Which pressure puts the mean nearest-neighbour distance of Ni2PdRuSi2Ge2 (Pm) at 2.369 Å, within 0.003 Å? Calculations with PBE in the unnamed plane-wave code settle it. Runs are only available at 0, 5, 10 and 20 GPa.

A first run at 0 GPa gives 2.379 Å. So far the result is too high. Because pressure usually brings the atoms closer together, the setting moves to 10 GPa, which gives 2.346 Å. The last two runs, joined by a straight line, put the target near 3.0 GPa. The closest available, 5 GPa, gives 2.362 Å. No setting reaches 2.369 Å within the tolerance. 0 GPa and 5 GPa are neighbours and bracket it, but both miss. The closest is 5 GPa with 2.362 Å, and a straight line between the two results crosses 2.369 Å at about 2.9 GPa.